### The pressure at which AlB3As4 (Imm2) reaches a target lattice parameter a

Which pressure yields a lattice parameter a of 3.46 Å (within 0.01 Å) for AlB3As4 (Imm2)? We answer with LDA calculations in CP2K. The set of possible settings consists of 0, 1.5, 3 and 4.5 GPa and nothing in between.

The search begins at 4.5 GPa, which gives 3.43 Å.

We know that pressure usually shortens the lattice parameters. With the current value too low, this points to 3 GPa, which yields 3.44 Å.

Through the last two results, a straight line hits the target near 0.0 GPa. At 0 GPa, the nearest setting we can use, we get 3.48 Å.

A straight line through the last two runs reaches the target at about 1.5 GPa. The nearest available setting, 1.5 GPa, gives 3.46 Å.

We accept this result, since it falls within the tolerance around the target 3.46 Å. The search ends after four runs.